Out of 8 crystals of space group P-6m2, I looked for one with a minimum direct gap of 1.344 eV, within 0.020 eV. Each candidate was calculated in turn using SCAN in GPAW 26.7.0. The crystal structures had already been relaxed with PBE+D3(BJ) before these calculations were done. Below is a table of the candidates with their mean atomic mass, which is already known.

<table>
<tr><th>candidate</th><th>mean atomic mass (u)</th></tr>
<tr><td>AlBAsN</td><td>32</td></tr>
<tr><td>WSeS</td><td>98</td></tr>
<tr><td>AlBPN</td><td>21</td></tr>
<tr><td>GaBPN</td><td>31</td></tr>
<tr><td>Al2SeS</td><td>41</td></tr>
<tr><td>In2SeS</td><td>85</td></tr>
<tr><td>MoSeS</td><td>69</td></tr>
<tr><td>Ga2SeS</td><td>63</td></tr>
</table>

Among crystals of space group P-6m2, previous results show that the minimum direct gap is mostly smaller where the mean atomic mass is higher, so the choice was guided by the mean atomic mass. I began with Al2SeS, which gives 2.705 eV. The value is above the target, so the next candidate has a higher mean atomic mass. This is WSeS (98 u), which gives 0.949 eV. The last two results give a linear estimate of about 85 u for the mean atomic mass. Among those left, In2SeS comes nearest at 85 u, and its result is 0.732 eV. Contrary to the rule of thumb, In2SeS is further from the target, so other factors besides the mean atomic mass must play a part. The search continues. Since the result is too low, I moved to Ga2SeS, whose mean atomic mass is lower at 63 u, and this gives 1.351 eV. This lies close enough to the target of 1.344 eV, so the search ended with this crystal after four runs.